Matching a required volume per atom within crystals of 5 elements

Of 15 crystals of 5 elements, which reaches a volume per atom of 31.30 Å³, within 0.80 Å³? Calculations with LDA in VASP answer this, one candidate at a time. The mean atomic mass of each candidate is already known:

| candidate | mean atomic mass (u) |
|---|---|
| LiLaTi4Pb2O12 (I4/mmm) | 47 |
| Cd6Hg2Te6SeS (R3m) | 122 |
| NaTaNbCuO6 (R3) | 46 |
| ScAlGa2In2N6 (P1) | 44 |
| Ba2Sr4SnPbO2 (P-4m2) | 98 |
| Sr2ZrHfS2O4 (I4/m) | 57 |
| Ta2W2Mo2As5P (Cm) | 111 |
| Tl2SnBiAsS6 (P3) | 91 |
| Sr2ZrNbS2O4 (I4/m) | 49 |
| CsRbIn2BrCl5 (Imm2) | 71 |
| Ba3NbGa3Si2O14 (P321) | 43 |
| KZnCO3F (P-6m2) | 26 |
| BaSrTiSnO6 (P4mm) | 49 |
| ZrSnPb2S2O4 (I4/m) | 75 |
| Ti2NbVCr2N6 (P3m1) | 36 |

Within crystals of 5 elements, earlier results show mean atomic mass and volume per atom mostly rising together, a higher mean atomic mass with a larger volume per atom. This guides the search. The first candidate is Sr2ZrNbS2O4, with a volume per atom of 15.92 Å³. The result lies below the target, so Ta2W2Mo2As5P is tried next, as its mean atomic mass is higher (111 u). It gives 15.81 Å³. Against the rule of thumb, Ta2W2Mo2As5P moved the result away from the target. The mean atomic mass does not decide alone. Since the value is below the target, we try Cd6Hg2Te6SeS, with a higher mean atomic mass of 122 u. This gives 31.27 Å³. That is close enough to the target, and this crystal is the one looked for.